At which share of Te replaced by S does the transverse speed of sound of MgZnCd2Te4 (I-4) come to 1.970 km/s, within 0.030 km/s? Calculations with PET-OMat-S in UPET answer this. Runs are possible at 25, 50, 75 and 100 % only.

At 100 %, the first calculation gives 2.361 km/s.

The first result, from a setting at the end of the range, lies above the target. The remaining settings all lie on one side, and the search picks 50 % from them. This run returns 1.964 km/s. This lies within the tolerance, so the search stops here.